Finding the right thickness of a film with (110) faces for a chosen mean nearest-neighbour distance in ZnSiP2 (I-42d)

We look for the thickness of a film with (110) faces that gives ZnSiP2 (I-42d) a mean nearest-neighbour distance of 2.2275 Å, within 0.0020 Å. Each run is a SevenNet-0 calculation in SevenNet 0.13.0. Runs were possible at a fixed set of settings only. These were 3.8, 5.7, 7.6 and 9.5 Å.

A first calculation at 5.7 Å gives 2.2395 Å. That is too high. One run does not show which way to go, so we try 3.8 Å. It gives 2.2271 Å. That meets the target of 2.2275 Å, so the search is over.